# Finding a crystal of a chosen defect formation energy among point defects in crystals that contain nitrogen

Among 12 point defects in crystals that contain nitrogen, one with a defect formation energy of 2.332 eV, within 0.400 eV, is to be found. Candidates are calculated one at a time with r2SCAN in VASP.

The candidates and their maximum shift of a host atom, taken from earlier calculations:

| candidate | crystal structure | defect | max. shift of a host atom (Å) |
|---|---|---|---|
| Sc2AlInN4 | P2/m | In vacancy, cell of 31 atoms | 0.12 |
| Al3Ga3PN5 | P3m1 | N vacancy (site 5 of 5), cell of 35 atoms | 0.10 |
| TaBiSN2 | P-6m2 | S vacancy (6-fold site), cell of 29 atoms | 0.11 |
| ScAl2InN4 | P3m1 | Al vacancy (site 2 of 2), cell of 31 atoms | 0.35 |
| Nb2VCN2 | I4/mmm | Nb-on-V antisite, cell of 30 atoms | 0.05 |
| Ge3N4 | P31c | Ge vacancy (site 1 of 2), cell of 27 atoms | 0.53 |
| Ti3CrN4 | P4/mmm | Cr-on-Ti antisite (site 2 of 2), cell of 32 atoms | 0.03 |
| Hf4CN3 | Pm-3m | Hf vacancy (next to 6 N), cell of 31 atoms | 0.09 |
| Si5GeN8 | Pm | Si vacancy (site 2 of 5), cell of 27 atoms | 0.25 |
| TaVN2 | P-6 | V vacancy (site 3 of 3), cell of 35 atoms | 0.11 |
| Hf2N2O | I4/mmm | Hf vacancy, cell of 24 atoms | 0.11 |
| Ga5As3N2 | Imm2 | He interstitial, cell of 31 atoms | 0.12 |

Among point defects in crystals that contain nitrogen, a larger maximum shift of a host atom has mostly gone with a higher defect formation energy in earlier results. The choice is guided by this. The first candidate is the Al vacancy in ScAl2InN4, with a defect formation energy of 8.613 eV. The value lies above the target. A smaller maximum shift of a host atom is therefore sought, and the In vacancy in Sc2AlInN4, at 0.12 Å, gives 5.104 eV. The result is too high, so a crystal with a smaller maximum shift of a host atom is taken next: the Cr-on-Ti antisite in Ti3CrN4, with 0.03 Å. It gives 2.412 eV. With this, a crystal matching the target of 2.332 eV is identified. The search ends here.